### Target substitution energy: a search over sulfur-doped crystals

We searched 11 sulfur-doped crystals for a substitution energy of 4.998 eV within 0.200 eV, calculating one candidate at a time with r2SCAN in the unnamed plane-wave code.

From earlier calculations, the candidates have the following distances to the site's neighbours:

| candidate | crystal structure | defect | mean distance to neighbours (Å) |
|---|---|---|---|
| BN | – | S-doped, sheet, cell of 32 atoms | 1.9047 |
| In2AsP | P-4m2 | S-doped, cell of 32 atoms | 2.6521 |
| Ga4Sb2AsP | Pm | S-doped, cell of 32 atoms | 2.4964 |
| CaNi3O4 | Pm-3n | S-doped, cell of 32 atoms | 2.0787 |
| PbSe | rock salt | S-doped, cell of 32 atoms | 3.0379 |
| LaCuO3 | R-3c | S-doped, cell of 40 atoms | 2.1296 |
| Al2PN | C222 | S-doped, +0.8% biaxial strain in the (110) plane, cell of 32 atoms | 2.3438 |
| RuO3 | P6_322 | S-doped, cell of 24 atoms | 1.9601 |
| SiC | R3m | S-doped, cell of 70 atoms | 2.2067 |
| Sr3Si2Sb4 | C2/c | S-doped, cell of 36 atoms | 2.2294 |
| Ca2PtO4 | Pbam | S-doped, cell of 28 atoms | 2.2703 |

Following earlier results for sulfur-doped crystals, in which a larger distance to the site's neighbours mostly came with a lower substitution energy, the choice is made accordingly. First up is S-doped CaNi3O4: 3.002 eV. Since the value is too low, we pick S-doped BN with its smaller distance to the site's neighbours (1.9047 Å) and obtain 4.939 eV. That matches 4.998 eV within tolerance, and this crystal is the one looked for, found after two runs.